Matching a wanted ionisation energy within films that contain sulfur

This part records a search among 11 films that contain sulfur for an ionisation energy of 5.401 eV, within 0.070 eV. Each candidate was calculated on its own with PBEsol in GPAW.

Each candidate's band gap is known from earlier calculations and is given in the following table.

```
candidate       crystal structure                   film  band gap (eV)
ReMoTe2S2(110)               Imm2                 10.0 Å          0.166
Mg2ZnS3(11-20)              P-3m1                  5.4 Å          0.222
AgBiSCl2(100)                Cmcm                  4.0 Å          2.037
Al3GaS6(010)                   Cm                  5.4 Å          1.661
PbSnS2(100)                  C2/m                  8.2 Å          0.950
CuBS2(110)                  I-42d                  7.0 Å          1.407
C5S2O8(0001)                    –  8 Å, S at the surface          2.441
GaCuS2(110)                 I-42d                  5.6 Å          0.858
CaCdS2O8(010)                Amm2                  3.5 Å          3.212
Mg3TeSeS(100)                Imm2                  8.5 Å          2.154
CdBiS2Cl(001)                Pnma                 18.8 Å          0.941
```

Among films that contain sulfur, the earlier calculations mostly pair a larger band gap with a higher ionisation energy. I applied this rule only to films that contain sulfur when choosing the next candidate.

For the first candidate, Mg3TeSeS(100), I obtained 5.602 eV.

The value lies above the target, so I went on to AgBiSCl2(100), whose band gap is smaller (2.037 eV). It gave 6.301 eV.

Against the rule of thumb, AgBiSCl2(100) took the value further from the target. The band gap evidently does not decide everything, but I continued the search. To bring the value down, I turned to a crystal with a smaller band gap. That was CdBiS2Cl(001), at 0.941 eV, which gave 5.047 eV.

A linear estimate from the last two results points to a band gap of about 1.250 eV. Among those left, CuBS2(110) with 1.407 eV comes closest, and its result was 5.393 eV.

Since this result is within the tolerance, I stopped here. This is the crystal the search was for.